Goal: find the thickness of a film with (10-10) faces that brings the mean nearest-neighbour distance of Ti (hcp) to 2.8625 Å within 0.0030 Å, using MEAM calculations in LAMMPS 22 Jul 2025. I can run the calculation at 5, 10.1, 15.1 and 20.1 Å and at no other setting.

A first calculation at 5 Å yields 2.8171 Å. I began at one end of the available settings. The value was too low, so the only settings left to try were on one side, and I continued with 15.1 Å. It gave 2.8626 Å. That is within tolerance, so I stopped there.